**Picking out one of the crystals of space group Fm-3m with a given elastic constant C11**

Which of these 10 crystals of space group Fm-3m has an elastic constant C11 of 61.25 GPa, give or take 6.00 GPa? We go through them one by one, computing the elastic constant C11 with PBEsol in GPAW 26.7.0. The earlier calculations give us the formation energy of every candidate, as the table shows:

```
candidate	formation energy (eV/atom)
Li3As	-0.690
Cs2CdPbCl6	-1.558
Cs2CdPbF6	-2.464
Cs2CdPbI6	-1.160
Hg3Bi	0.060
Sr2InPO6	-2.362
Y6GaInC2	-0.563
Cs2CdPbBr6	-1.404
Cs2AlInCl6	-1.673
Li3In	-0.258
```

For crystals of space group Fm-3m, earlier results show that the formation energy and the elastic constant C11 mostly move in opposite directions, with a higher formation energy going along with a lower elastic constant C11, and that guides the search. Beginning with Li3In, we get an elastic constant C11 of 35.04 GPa. The value is too low. The next choice is therefore Li3As, which has a lower formation energy of -0.690 eV/atom, and its result is 59.84 GPa. That matches the target of 61.25 GPa, so this is the crystal the search was after.